Which of 16 crystals that contain germanium has a shear modulus of 119.4 GPa, within 4.0 GPa? The shear modulus is calculated with PET-MAD-S 1.6 in UPET for one candidate at a time. The table below summarises the volume per atom of the candidates, known from earlier calculations.

\begin{tabular}{lrr}
\hline
candidate & structure & volume per atom (Å³) \\
\hline
Si3Ge7 & R3m & 21.99 \\
Ge9C & Cm & 20.28 \\
GeSn & Pmma & 29.11 \\
BaGe2P2 & I4/mmm & 23.93 \\
Ge5Pb & P2\_1 & 23.41 \\
TiWSi2Ge2 & F222 & 14.45 \\
Ge2Sn9C & P3m1 & 30.57 \\
CdCu2GeS4 & Aem2 & 19.83 \\
GeSn5C4 & R3m & 18.05 \\
Sc5GeTe4 & I4/m & 24.66 \\
SiGe3Sn2 & Cmc2\_1 & 26.07 \\
Si4GeC3 & P-43m & 12.54 \\
W2MoSi5Ge & P1 & 13.53 \\
Ru2SiGe & Heusler & 12.99 \\
TaGe2 & P6\_222 & 15.92 \\
TiWSiGe & Pmm2 & 15.13 \\
\hline
\end{tabular}

The choice is guided by earlier results for crystals that contain germanium: in these, a larger volume per atom mostly comes with a lower shear modulus.

The first candidate is Ge5Pb, and its shear modulus comes out as 27.8 GPa. Since the result is too low, the next candidate has a smaller volume per atom. This is Si4GeC3, at 12.54 Å³, and it gives 130.2 GPa. Linear estimation from the last two results suggests a volume per atom of about 13.69 Å³. Nearest among those left is W2MoSi5Ge, with 13.53 Å³, which gives 145.3 GPa. With W2MoSi5Ge, the result moved further from the target, against the guide, so the volume per atom alone does not settle the matter. The search goes on. With the result above the target, TaGe2 is chosen for its larger volume per atom of 15.92 Å³. It gives 114.7 GPa. A straight line through the last two results puts the target at a volume per atom of about 15.55 Å³. Of those left, TiWSiGe comes nearest (15.13 Å³), and it gives 64.5 GPa. The result for TiWSiGe went the wrong way, which shows that the volume per atom is not the only thing that counts. The search continues from here. With the result below the target, TiWSi2Ge2 is chosen for its smaller volume per atom of 14.45 Å³. It gives 116.8 GPa. The crystal thus meets the target within the tolerance, and the search ended.